The question addressed here is at which biaxial strain in the (0001) plane the density of NiCu3Pt2 (P-3m1) reaches 13.010 g/cm³, within 0.030 g/cm³, and it is answered by PBE calculations in VASP. Calculations are available only at -2, -1, 0, +1 and +2 %, so the answer can be given only in terms of these settings.

At 0 %, the initial run produces 13.302 g/cm³. It is established that stretching a crystal usually lowers its density. As the value found up to this point is too high, the search continued at +2 %, where the calculation gave 13.006 g/cm³. This lies within the tolerance of the target, and the search therefore ends here.